### Minimum direct gap of MgZn3SeS3 (Cm) as a function of thickness of a film with (010) faces

The thickness of a film with (010) faces at which MgZn3SeS3 (Cm) has a minimum direct gap of 2.88 eV (tolerance 0.03 eV) is determined from a series of PBE+D3 calculations with SIESTA. Structures: relaxed with PBEsol prior to the calculations reported here. Calculations are available only at 3.9, 5.8, 7.8 and 9.7 Å.

Starting at 5.8 Å, the value obtained is 3.08 eV. The result lies above the target. To find out which way the value moves, a run at 7.8 Å is made, giving 3.01 eV. The value moved toward the target without reaching it, so the setting is taken further, to 9.7 Å. Result: 2.90 eV. This satisfies the tolerance for the target value 2.88 eV, and the search ends after three runs.